## SiGeSn2Se8 (single layer): which share of Se replaced by S gave the band gap we were after

What we set out to find was the share of Se replaced by S that brought the band gap of SiGeSn2Se8 (single layer) to 0.29 eV within 0.02 eV, using LDA calculations in GPAW. Before any of this, the crystal structures had been relaxed with PBE. Only the settings 25, 50, 75 and 100 % are admissible for the calculations.

We opened with a run at 75 %. It returned 0.45 eV. The value was above the target, but a single point did not show the direction, so we tried 100 % next and got 0.63 eV. From the last two runs, a linear estimate gave about 53 %. We could not run exactly there, so we took 50 % and got 0.36 eV. We were moving the right way without getting there yet, so we pushed on to 25 % and got 0.30 eV. So we had hit the target within the tolerance and stopped.